Among 8 crystals with the rock-salt structure that contain bismuth, one with a formation energy of −0.91 eV/atom (tolerance 0.01 eV/atom) is wanted. Candidates are calculated singly with PBE in VASP. The table lists the mean nearest-neighbour distance of each candidate, taken from earlier calculations.

```
candidate  mean nearest-neighbour distance (Å)
LaBi                                    3.3279
LuBi                                    3.1127
ScBi                                    3.0165
BiSb                                    3.1982
ErBi                                    3.1950
DyBi                                    3.2013
TbBi                                    3.2016
YBi                                     3.1650
```

Among crystals with the rock-salt structure that contain bismuth, a larger mean nearest-neighbour distance has mostly gone with a lower formation energy in earlier results. The search uses this to pick candidates.

The first candidate is DyBi, with a formation energy of −0.83 eV/atom.

That is too high, so a crystal with a larger mean nearest-neighbour distance comes next: TbBi, with a mean nearest-neighbour distance of 3.2016 Å. It gives −0.92 eV/atom.

This crystal matches the target of −0.91 eV/atom, and the search ends after two runs.